Which of 10 films with (110) faces has an ionisation energy of 5.128 eV, within 0.060 eV? We calculate the ionisation energy for one candidate at a time, with revPBE in Quantum ESPRESSO. Before these calculations, the structures had been relaxed with PBEsol.

For each candidate, the band gap comes from earlier calculations. They are listed here.

| candidate | crystal structure | film | band gap (eV) |
|---|---|---|---|
| ZnCdTeSe(110) | – | 9 Å, Se at the surface | 1.380 |
| Al5In2N7(110) | – | 11 Å, In at the surface | 0.476 |
| AlN(110) | – | 11 Å, Al at the surface | 2.657 |
| ZnCdTeS(110) | – | 9 Å, S at the surface | 1.183 |
| YVO4(110) | I4_1/amd | 10.1 Å | 2.828 |
| LaTaO4(110) | C2/m | 7.7 Å | 4.325 |
| SiGe(110) | zinc blende | 7.9 Å, H-capped | 1.305 |
| BP(110) | zinc blende | 8.0 Å | 0.578 |
| CdTe(110) | zinc blende | 11.6 Å | 1.444 |
| ZnCdTe2(110) | – | 9 Å, Te at the surface | 1.735 |

Earlier results for films with (110) faces show a pattern. Those with a larger band gap mostly have a higher ionisation energy. This guides the choice of the next candidate.

First up is SiGe(110), with an ionisation energy of 4.538 eV. To bring the value up, we need a larger band gap. AlN(110) has 2.657 eV and gives 5.443 eV. A linear estimate points to a band gap near 2.186 eV. The nearest remaining candidate is ZnCdTe2(110), with 1.735 eV. Its result is 5.141 eV. This is the crystal the search was looking for.